### Finding a crystal with a specified mean nearest-neighbour distance among crystals of two elements

The goal is a crystal with a mean nearest-neighbour distance of 1.910 Å, within 0.040 Å. The candidates are 13 crystals of two elements. We compute them one after another with PET-OMat-S in UPET.

The table below lists the known mean atomic mass of each candidate.

| candidate | structure | mean atomic mass (u) |
|---|---|---|
| InTe | CsCl type | 121 |
| FeCo8 | I4/mmm | 59 |
| Nb4Sn3 | I4/mmm | 104 |
| VN | zinc blende | 32 |
| Bi3N5 | Imm2 | 87 |
| TiCo2 | cubic Laves | 55 |
| Sb3N5 | Cmcm | 54 |
| Rh5B4 | P6_3/mmc | 62 |
| Mo2B | I4/mcm | 68 |
| AgI | zinc blende | 117 |
| ZrHf | CsCl type | 135 |
| In2Fe3 | R-3m | 79 |
| CoSn | CsCl type | 89 |

Earlier results for crystals of two elements show that a higher mean atomic mass mostly goes with a larger mean nearest-neighbour distance. This trend guides the choice of candidates.

1. Rh5B4 is calculated first. The result is 2.140 Å.
2. Since the value is above the target, we try Sb3N5, with a lower mean atomic mass of 54 u. This gives 2.076 Å.
3. We draw a straight line through the last two results. It places the target near a mean atomic mass of 33 u. The nearest remaining candidate, VN at 32 u, gives 1.925 Å.

With this result inside the tolerance, the search identifies this crystal and stops.